The question is which of 11 crystals of space group P3m1 has a band gap of 0.77 eV, within 0.05 eV. I calculate the band gap for one candidate at a time with vdW-DF3-opt1 in Quantum ESPRESSO.

The table below lists the formation energy of each candidate, taken from earlier calculations.

```
candidate  formation energy (eV/atom)
BiTeI                           -0.51
AlB2SbP2                        -0.02
BaMg2AsP                        -1.01
MgZrN2                          -1.53
ZrCdN2                          -0.92
CaMg2AsP                        -1.02
SrMg2AsP                        -1.03
Al2PN                           -0.80
ZrCuN2                          -0.74
InB2SbP2                         0.23
AsTeI                           -0.29
```

I guide the choice by a trend seen in earlier results for crystals of space group P3m1: those with a higher formation energy mostly have a smaller band gap. For the first candidate, ZrCuN2, the result is 0.00 eV. The value is below the target. I move to MgZrN2, whose formation energy is lower (-1.53 eV/atom), and obtain 2.21 eV. I estimate with a straight line through the last two results that the target lies at a formation energy of about -1.02 eV/atom. The nearest remaining candidate, CaMg2AsP (-1.02 eV/atom), gives 1.27 eV. Linear estimate from the last two results: the target at a formation energy near -0.75 eV/atom. The closest remaining candidate is Al2PN, with -0.80 eV/atom, and it yields 0.00 eV. The linear estimate points to a formation energy of about -0.93 eV/atom. I take ZrCdN2, whose formation energy of -0.92 eV/atom is nearest among the remaining ones, and get 1.26 eV. Outcome: no crystal found. The window for the formation energy set by the results and the search rule runs from -0.92 eV/atom to -0.80 eV/atom, and I have no untried candidate inside it. Closest result: ZrCdN2, 1.26 eV.